The aim is to find, among 15 crystals that contain palladium, one with a longitudinal speed of sound of 3.40 km/s (tolerance 0.10 km/s). Each candidate is calculated in turn with PBEsol in VASP. From earlier calculations, the candidates have the following volumes per atom:

```
candidate	structure	volume per atom (Å³)
Al3Pd2	P-3m1	15.8
Ag3Pd	P-6m2	16.0
PdMo3	Cu3Au type	15.0
AuPd3	Cu3Au type	15.1
PdAsS	P2_13	17.3
CaPd2P2	Fmmm	16.3
NiPdSi2	Pmm2	12.7
ScPdP	half-Heusler	17.4
SrPd	Cmcm	26.2
CdPdF6	R-3	13.6
Cs2PdBr3Cl	Amm2	39.4
PdTe2	CdI2 type	23.9
InPd	CsCl type	17.1
PdPtTe4	P-3m1	24.1
PdRuSi2	P4/mmm	13.1
```

The choice is guided by earlier results for crystals that contain palladium: where the volume per atom is larger, the longitudinal speed of sound is mostly lower. The first candidate is Al3Pd2, with a longitudinal speed of sound of 6.19 km/s. Too high. Next is SrPd, with the larger volume per atom of 26.2 Å³, giving 3.41 km/s. SrPd reaches 3.41 km/s, which meets the target.